Using r2SCAN in VASP, the maximum zone-centre phonon frequency without LO shift of 13 crystals of two elements is calculated one candidate at a time until one lies within 10.0 cm⁻¹ of 188.2 cm⁻¹.

The mean atomic mass of each candidate is already known and is listed below.

| candidate | mean atomic mass (u) |
|---|---|
| MnCo (CsCl type) | 57 |
| ZrB2 (P6/mmm) | 38 |
| MgCd (Fd-3m) | 68 |
| Al2Ni (CdI2 type) | 38 |
| ErS (rock salt) | 100 |
| ScSe (rock salt) | 62 |
| BaS2 (Immm) | 67 |
| V3Si (Pm-3n) | 45 |
| AlNi (CsCl type) | 43 |
| Zr3Ag (Cu3Au type) | 95 |
| NiSb (NiAs type) | 90 |
| MnN (zinc blende) | 34 |
| Ta3Nb (Fm-3m) | 159 |

Since earlier results for crystals of two elements mostly pair a higher mean atomic mass with a lower maximum zone-centre phonon frequency without LO shift, the candidates are chosen accordingly.

Starting with V3Si, the result is 349.7 cm⁻¹. This is too high, so a crystal with a higher mean atomic mass is next: NiSb, with a mean atomic mass of 90 u. It gives 257.1 cm⁻¹. Above the target, the search moves to a higher mean atomic mass and takes Zr3Ag (95 u). This gives 189.7 cm⁻¹. This result lies within the tolerance, so this crystal is the one looked for.